**Search over biaxial strain in the (001) plane for a wanted effective electron mass of HfO2 (P2_1/c)**

The effective electron mass of HfO2 (P2_1/c) is to reach 1.447 mₑ within 0.005 mₑ. The biaxial strain in the (001) plane needed is found by calculations with r2SCAN in VASP 6.6.1. Runs are possible only at -1.2, 0, +1.2 and +2.4 %.

Run 1 at 0 %: 1.365 mₑ. Too low, direction unknown from one run. Second run at +2.4 % gives 1.450 mₑ. That matches 1.447 mₑ within tolerance, and the search stops here, after two runs.